**A crystal with a set Debye temperature among crystals that contain zinc**

One at a time, 12 crystals that contain zinc are calculated with MACE-MPA-0 in MACE until one reaches a Debye temperature of 232 K, within 10 K.

The mean nearest-neighbour distance of every candidate is known from earlier calculations:

| candidate | structure | mean nearest-neighbour distance (Å) |
|---|---|---|
| Zn2GaPN4 | I-4 | 1.80 |
| ZnFe5 | Cmmm | 2.48 |
| Mg2ZnCdO4 | R-3m | 2.17 |
| Zn6TeSe3S2 | P3m1 | 2.44 |
| MgZn4S5 | I-4m2 | 2.37 |
| ZnNi3C | Pm-3m | 2.03 |
| MnZnCd2Te4 | Cm | 2.77 |
| Na4ZnCdS4 | I222 | 2.56 |
| ZnTeO4 | P2/c | 1.94 |
| Sc3Zn2InO8 | R-3m | 2.08 |
| Mg2ZnHgTe4 | I-42m | 2.75 |
| ZnCdSeO | I2_12_12_1 | 2.20 |

The choice draws on earlier results for crystals that contain zinc: there, a larger mean nearest-neighbour distance usually comes with a lower Debye temperature.

For ZnNi3C, the first candidate, the Debye temperature comes out as 449 K. The value exceeds the target, which points to a larger mean nearest-neighbour distance. ZnFe5, with 2.48 Å, gives 432 K. This is too high, so the next candidate has a larger mean nearest-neighbour distance: MnZnCd2Te4, at 2.77 Å. It gives 168 K. The last two results, joined by a straight line, place the target at a mean nearest-neighbour distance of about 2.70 Å. Mg2ZnHgTe4, at 2.75 Å, is nearest and gives 174 K. Below the target. Next is Na4ZnCdS4, whose mean nearest-neighbour distance is smaller at 2.56 Å, giving 235 K. This crystal fits the target, and no further candidates are needed.